I sought the share of Ge replaced by Si at which the mean nearest-neighbour distance of VMoGe4 (Cmme) reaches 2.585 Å within 0.005 Å, using PET-OMat-S calculations in UPET. Calculations can be carried out only at the following settings: 0, 25, 50, 87.5 and 100 %.

The initial calculation at 100 % resulted in 2.572 Å.
My first run, at an end of the range of settings, fell short of the target. With every remaining setting on one side of it, I continued with 87.5 % and obtained 2.585 Å.
With this value inside the tolerance, I stopped the search after two runs in total.